Which pressure gives Si (diamond) the mean nearest-neighbour distance we want?

The goal is to find the pressure that brings the mean nearest-neighbour distance of Si (diamond) to 2.306 Å, with a tolerance of 0.003 Å. Each run is a SCC-DFTB calculation in DFTB+. You can only run the calculation at the following settings: 0, 2, 4, 6 and 8 GPa.

We start at 0 GPa and get 2.364 Å. At this point the result is too high, and pressure usually brings the atoms closer together. The search therefore continues with 2 GPa, which yields 2.349 Å. A straight line through the last two runs reaches the target at about 7.7 GPa. The nearest available setting is 8 GPa, which gives 2.308 Å. That is close enough to the target of 2.306 Å, and we stop after three runs.

The table below lists all the runs described above, in the order in which they were made.

| pressure (GPa) | mean nearest-neighbour distance (Å) |
|---|---|
| 0 | 2.364 |
| 2 | 2.349 |
| 8 | 2.308 |